### Which of the crystals that contain nickel came closest to the wanted formation energy

In this example we had 8 crystals that contain nickel and wanted to find one with a formation energy of -0.6021 eV/atom, within 0.0100 eV/atom. We calculated the formation energy with PBE in VASP 6.6.1, one candidate at a time. We began by looking up the mean nearest-neighbour distance of each candidate, which earlier calculations had already provided. These values are collected here.

```
candidate,structure,mean nearest-neighbour distance (Å)
NiRuSi2,P2_1,2.39
MnFe4Co2Ni3,P4mm,2.48
MnCoNiSi,F-43m,2.45
NiPt,P4/nmm,2.54
Fe2Ni9Pt,P4/mmm,2.49
CoNiPd2Si2Sn2,Pm,2.40
Fe2Ni3Pd2Ir,Pmm2,2.54
MnFe2Co2Ni7,Pmmm,2.48
```

From earlier results we knew that, for crystals that contain nickel, the formation energy mostly rose with the mean nearest-neighbour distance. So when we needed a higher formation energy, we looked at candidates with a larger mean nearest-neighbour distance. Our first calculation was for CoNiPd2Si2Sn2, which gave -0.2835 eV/atom. Since the value was too high, the next candidate needed a smaller mean nearest-neighbour distance. We took NiRuSi2 (2.39 Å), which gave -0.5964 eV/atom. Its result fell within the tolerance of the target, and we ended the search after two runs.